# Finding the biaxial strain in the (001) plane at which GaInTeSe (Fmmm) has the wanted mean nearest-neighbour distance

We want to find the biaxial strain in the (001) plane at which the mean nearest-neighbour distance of GaInTeSe (Fmmm) comes to 2.7698 Å, to within 0.0010 Å, using PBE calculations in CP2K. Only the settings 0, +0.75, +1.5 and +2.25 % are available for runs.

The search begins at 0 %, with a result of 2.7435 Å. Our current value was too low. Physics helps here: stretching a crystal usually moves its atoms apart. That fixes the side of the next setting, +1.5 %, and the run there gave 2.7606 Å.

Drawing a straight line through the last two results puts the target at roughly +2.31 %. The next run was therefore at +2.25 %, the nearest available setting, and gives 2.7691 Å. The value is within the tolerance, and we stopped the search at this point, after three runs in total.